Aim: find which of 11 crystals of space group P-6m2 has a mean nearest-neighbour distance of 2.4958 Å, within 0.0400 Å. The mean nearest-neighbour distance is calculated with PBEsol in Quantum ESPRESSO 7.5, one candidate at a time. For every candidate, the mean atomic mass is known in advance. It is listed below.

```
candidate	mean atomic mass (u)
LaMgGa	77.6
NbVCN	42.5
Sc2CuGeN4	35.3
Al3Rh	46.0
FeCN2	24.0
FeCo2Pd	70.0
Ti12In2TlSn	70.4
Sc2AgSnN4	46.6
Mg2MoBrN2	42.1
Cu6SeC	59.0
In2Ni3Pd	85.4
```

Guide for the search: in earlier results for crystals of space group P-6m2, the mean nearest-neighbour distance is mostly larger where the mean atomic mass is higher. The first candidate, Mg2MoBrN2, gives 2.2066 Å. Too low. So the next candidate has a higher mean atomic mass. This is Cu6SeC, at 59.0 u. Result: 2.1570 Å. The result of Cu6SeC contradicts the rule of thumb. It lies further from the target. The mean atomic mass is not the only factor. The search goes on. As the result lay below the target, LaMgGa was taken next for its higher mean atomic mass of 77.6 u, and it gave 2.9612 Å. A straight line through the last two results puts the target at a mean atomic mass of about 66.8 u. Of the candidates left, FeCo2Pd comes nearest with 70.0 u, and it gives 2.4910 Å. It matches 2.4958 Å within the tolerance. The search ends with this crystal.